Screening of crystals that contain carbon for a chosen minimum direct gap

This search looks through 15 crystals that contain carbon for a minimum direct gap of 0.81 eV, within 0.20 eV. I ran PBEsol calculations in SIESTA for one candidate after another. The geometries come from a prior relaxation with r2SCAN. The table below lists the mean atomic mass of each candidate, which was already known.

```
candidate          mean atomic mass (u)
Si3CO8 (P1)                        18.7
Al2CO (P-6m2)                      20.5
Si3CO8 (P3m1)                      18.7
Al2CO (R-3m)                       20.5
CO2 (P4_12_12)                     14.7
HfSi3C4 (P3m1)                     38.8
AgC2N3 (Cmcm)                      29.0
NaAuC2N2 (R-3)                     45.3
CsAuC2N2 (R-3)                     63.7
K2CO3 (P6_3/mmc)                   23.0
CdCO3 (R-3c)                       34.5
KAuC2N2 (R-3)                      48.0
Al2CO (I-42d)                      20.5
SnC (zinc blende)                  65.4
SiC (zinc blende)                  20.0
```

I guide the choice by a trend seen in earlier results for crystals that contain carbon: those with a higher mean atomic mass mostly have a smaller minimum direct gap.

1. My first calculation was for Si3CO8 (P1). It gave 6.32 eV.
2. The result is above the target. Next came SnC, with a higher mean atomic mass of 65.4 u, which gave 0.92 eV.

That matches the target of 0.81 eV within the tolerance, so this is the crystal I was after.